**Selecting one of the point defects in crystals that contain oxygen by its substitution energy**

The task: find, among 14 point defects in crystals that contain oxygen, one with a substitution energy of 3.96 eV, to within 0.20 eV. Each candidate is calculated separately with PBE in VASP.

Each candidate's change in volume per atom has been calculated before. The values are listed below.

```
candidate,crystal structure,defect,change in volume (%)
MgZn3O4,I-42m,"Ga-doped, cell of 32 atoms",0.72
LaClO,P4/nmm,"S-doped, cell of 24 atoms",0.46
Al3GaO6,R-3,"Ge-doped, cell of 40 atoms",1.34
Mg2ZnO3,Immm,"In-doped, cell of 30 atoms",4.29
TiSnO4,I-4m2,"Ta-doped, cell of 30 atoms",-0.38
LiRhO2,Fd-3m,"Zn-doped, cell of 32 atoms",1.62
RuWO5,Pmma,"Nb-doped, cell of 28 atoms",1.17
LiTaO3,R3c,"Hf-doped, cell of 40 atoms",1.04
Mn2BiSbO6,R3,"Pt-doped, cell of 30 atoms",2.33
MgZn2CdO4,Cm,"Fe-doped, cell of 32 atoms",0.25
Mg4SiSnO8,F-43m,"Al-doped, cell of 28 atoms",0.45
HfSiO4,I4_1/amd,"Zr-doped, cell of 36 atoms",0.35
Al3InO6,R3,"Cd-doped, cell of 40 atoms",0.39
Zr2SiGeO8,I-4,"Bi-doped, cell of 24 atoms",3.47
```

Among point defects in crystals that contain oxygen, earlier results link change in volume per atom and substitution energy: those with a larger change in volume per atom mostly have a higher substitution energy. This helps us pick.

First candidate: Ga-doped MgZn3O4. Result: -0.10 eV. This is too low. So the next crystal should have a larger change in volume per atom. We take Pt-doped Mn2BiSbO6, with change in volume per atom 2.33 %. It gives 3.94 eV. Done. Pt-doped Mn2BiSbO6 has 3.94 eV, close enough to 3.96 eV. In total: two runs.